The aim is a volume per atom of 16.4 Å³ for GeSnO2 (P4/nmm), within 0.1 Å³, by changing the biaxial strain in the (001) plane. Each setting was calculated with rev-vdW-DF2, using VASP. Since the calculations can only be done at -3, -1.5, 0, +1.5 and +3 %, the question really comes down to which of these settings gets closest.

Starting at 0 %, the value is 16.0 Å³. The current result is too low, and stretching a crystal usually gives it more volume. Putting those two together, the next setting to try was +3 %. It gave 16.7 Å³. A linear estimate from the last two runs suggests +1.7 %. I ran the nearest available setting, +1.5 %, and got 16.4 Å³. That is within the tolerance, so the search stops here.